At which biaxial strain in the (10-10) plane does the net spin moment per atom of CoRh (WC type) reach 1.216 μB, within 0.003 μB? To answer this, we ran PBEsol calculations in the unnamed plane-wave code. The available runs cover -2.4, -1.2, 0, +1.2 and +2.4 %, and nothing in between or beyond.

The first run, at +1.2 %, gives 1.209 μB. The target is higher than that, but one point isn't enough to know which way to go. A run at 0 % gives 1.184 μB. This step took the value further from the target, so the next run is at +2.4 %, on the opposite side. The result is 1.226 μB. The search ends without a match. The target of 1.216 μB falls between the results for +1.2 % and +2.4 %, two neighbouring settings, and neither comes close enough. The nearest is +1.2 % at 1.209 μB, and a linear estimate puts the target at about +1.7 %.